Among 15 films with (11-20) faces, which has an ionisation energy of 5.929 eV? We accept a deviation of 0.100 eV. The ionisation energy comes from HSE06@PBE calculations in GPAW, one candidate at a time. r2SCAN was used for the relaxation that preceded these calculations. The table below shows the band gap of each candidate, as found in earlier calculations.

```
candidate,crystal structure,film,band gap (eV)
ZnHgS2(11-20),R3m,5.9 Å,2.534
MgCdTe2(11-20),P3m1,9.2 Å,2.749
Na2PtC2(11-20),P-3m1,4.5 Å,1.548
Zn2BeSeS2(11-20),P3m1,7.5 Å,3.673
SrZn2N2(11-20),P-3m1,7.1 Å,1.399
CdZnS2(11-20),R3m,9.9 Å,2.874
B2PN(11-20),R3m,8.6 Å,1.192
NaBiS2(11-20),R-3m,16.3 Å,2.257
AlAs(11-20),wurtzite,10.0 Å,2.288
CaBe2As2(11-20),P-3m1,3.9 Å,2.777
Rb2PdC2(11-20),P-3m1,8.0 Å,1.798
Na2PdC2(11-20),P-3m1,6.7 Å,1.579
AlBN2(11-20),R3m,8.5 Å,3.842
GaAlN2(11-20),P3m1,4.7 Å,2.792
PbSbAsO6(11-20),P312,7.8 Å,4.183
```

Earlier results for films with (11-20) faces link the two properties: a larger band gap usually means a higher ionisation energy. We use this to choose.

The first calculation, for Na2PtC2(11-20), gives an ionisation energy of 3.518 eV. The result falls short of the target, so a larger band gap is needed. CdZnS2(11-20) has 2.874 eV and gives 6.692 eV. A straight line through the last two results puts the target at a band gap of about 2.555 eV. The closest remaining candidate is ZnHgS2(11-20), at 2.534 eV. It gives 6.554 eV. The value is too high. Next comes NaBiS2(11-20), whose band gap is smaller, at 2.257 eV. It gives 5.283 eV. Assuming a straight line through the last two results, the target lies at a band gap of about 2.398 eV. We pick AlAs(11-20), whose band gap of 2.288 eV is closest, and get 5.846 eV. This is the crystal we looked for.